Mean nearest-neighbour distance of Sr2MgWO6 (I4/m) as a function of biaxial strain in the (001) plane

For Sr2MgWO6 (I4/m), we look for the biaxial strain in the (001) plane at which the mean nearest-neighbour distance equals 2.074 Å within a tolerance of 0.001 Å. The answer is found by running PBE calculations in VASP at several settings. The settings available for runs are -3.6, -2.4, -1.2 and 0 %, and each run uses exactly one of them.

Starting at 0 %, the value obtained is 2.092 Å. The value so far was too high, and since stretching a crystal usually moves its atoms apart, the search moved to -1.2 %, which gave 2.083 Å.

A straight line through the last two runs reaches the target at about -2.4 %. The nearest available setting is -2.4 %, and the run there gives 2.075 Å. With this the search was complete, since the result is within the tolerance.